For SmAsSe (P4/nmm), the biaxial strain in the (001) plane is sought at which the volume per atom equals 22.79 Å³ to within 0.04 Å³. The runs use SevenNet-0 in SevenNet. Calculations can be done at -3.6, -2.4, -1.2 and 0 % and at no other setting.

At 0 %, the first run gives 23.69 Å³. It is known that stretching a crystal usually gives it more volume. With the current value too high, the search continues at −1.2 %, which yields 23.37 Å³. The last two runs, joined by a straight line, point to about −3.4 %. At −3.6 %, the nearest setting available, the result is 22.80 Å³. This agrees with 22.79 Å³ to within the tolerance, and the search is complete.